# Search of crystals that contain zirconium for a crystal of given bulk modulus

The aim is to find, among 11 crystals that contain zirconium, a crystal with a bulk modulus of 123.6 GPa, to within 5.0 GPa. Each candidate is calculated in turn with PET-OMAD-S in UPET 0.3.1. The table below lists the formation energy of every candidate, taken from earlier calculations.

```
candidate   structure  formation energy (eV/atom)
ZrMoCN         P4/mmm                     −0.8561
ZrHf3N2          Amm2                     −1.3953
Zr2HfTa3N6      P-62m                     −1.6325
ZrHfC             R3m                     −0.6962
Zr3Ta2MoC6       P3m1                     −0.7346
ZrTi2CN2       I4/mmm                     −1.5530
ZrTiSi2         P-6m2                     −0.7055
Zr3C2            R-3c                     −0.7128
Zr3HfC4         Pm-3m                     −0.9514
ZrTiMoN3         I4mm                     −1.3743
Zr2HfWC4           Cm                     −0.7586
```

Earlier results for crystals that contain zirconium show that those with a higher formation energy mostly have a lower bulk modulus. I use this to guide the choice. The search begins with ZrHf3N2, with a bulk modulus of 182.3 GPa. Above the target, so the next candidate should have a higher formation energy. Zr3HfC4, at −0.9514 eV/atom, gives 225.8 GPa. Contrary to the rule of thumb, the result for Zr3HfC4 drifted away from the target. The formation energy is not the only factor. To lower the result, the search moves to a higher formation energy, selecting ZrHfC (−0.6962 eV/atom). The value obtained is 122.9 GPa. This crystal fits the requirement. Search complete.